The aim was a net spin moment per atom of 0.88 μB for ZnFeCoSi (F-43m), within 0.01 μB, by adjusting the pressure. All runs were BLYP calculations in VASP. The calculations can only be run at 0, 3, 6 and 9 GPa.

At 3 GPa, the starting point, the result was 0.90 μB. Since the result is above the target and one run says nothing about the direction, I ran a second calculation at 6 GPa, which came to 0.87 μB. That falls within the tolerance, so no further runs were needed.